Target: a mean nearest-neighbour distance of 1.9874 Å ± 0.0200 Å, among 15 crystals that contain oxygen. Each mean nearest-neighbour distance is calculated individually with SevenNet-0 in SevenNet 0.13.0. The mean atomic mass is available for each candidate beforehand:

```
candidate              structure  mean atomic mass (u)
ZrSi2O6                       C2                  27.0
HfTiO4                    I4_1md                  48.4
HgReO3          cubic perovskite                  87.0
BaSrTiNbO6                 F-43m                  46.2
KScRu2O6                    Amm2                  38.2
HfSiO4                      P2_1                  45.1
CaZrO2F2                     R3m                  33.5
Zn2AlIn3O8                  R-3m                  45.0
Si2GeO6                     C222                  25.0
Sr3PbO4                    Pm-3m                  66.8
Ba3SrZr2Pb2O12              I4mm                  64.4
InCuSnO4                    Imma                  51.6
NaTa2Ag3Sb2O12                R3                  57.2
TiV3O8                      Pmmm                  27.4
KLiMn2O4                    Pmm2                  27.5
```

For crystals that contain oxygen, earlier results link a higher mean atomic mass to a larger mean nearest-neighbour distance in most cases. This trend guides which candidate is tried next. The search begins with ZrSi2O6, whose mean nearest-neighbour distance is 1.6713 Å. The result is below the target. We move to a higher mean atomic mass and try HfTiO4 (48.4 u), which gives 1.9845 Å. It is the crystal that was looked for, found after two runs.